**CuBSe2 (I-42d): choice of pressure for a target band gap**

This entry looks for the pressure at which CuBSe2 (I-42d) has a band gap of 1.60 eV, within 0.01 eV. The runs use r2SCAN in VASP. No setting other than 0, 3, 6 and 12 GPa is open for a run.

The first run, at 0 GPa, gives 1.72 eV. The first run sat at the edge of the available settings. It came out too high. Settings on only one side are left to try. The run with 6 GPa gives 1.60 eV. That is within the allowed distance from 1.60 eV. The search is complete.